Search over biaxial strain in the (001) plane for the volume per atom of ZrHfO4 (P-4m2)

The question was at which biaxial strain in the (001) plane the volume per atom of ZrHfO4 (P-4m2) reached 11.157 Å³, within 0.030 Å³. It was answered with PBEsol calculations in VASP 6.6.1. Runs were available for -1.2, 0, +1.2 and +2.4 %, and only for these.

A first run was made at 0 %. It gave 10.943 Å³. The result up to this point was too low, and stretching a crystal usually gives it more volume. The search accordingly moved to +1.2 %, where the value was 11.154 Å³. The search ended here, since the result was within the tolerance.